Target: a volume per atom of 6.05 Å³ for BN (zinc blende), within 0.30 Å³. Setting: share of N replaced by P. Method: GFN1-xTB in tblite. Calculations are available only at 0, 25, 50, 75 and 100 %.

At 75 %, the result is 10.34 Å³.

This exceeds the target. A single run gives no direction. At 50 %, the result is 8.87 Å³.

A straight line through the last two points meets the target near 2 %. We take 0 %, the nearest setting, which gives 5.89 Å³.

The result lies within the tolerance. The search ends after three runs.